**CrSBr (Pmmn): volume per atom against pressure**

For CrSBr (Pmmn), the volume per atom should be 19.72 Å³, within 0.10 Å³. Which pressure gives this? rev-vdW-DF2 calculations in VASP are used to find out. The available settings are 0, 2, 4 and 6 GPa, and no others.

The first run is at 0 GPa. It gives 22.05 Å³. The value so far is too high. We know that pressure lowers the volume per atom. So the next setting is 4 GPa. It gives 19.77 Å³. The value lies within the tolerance, so we stop.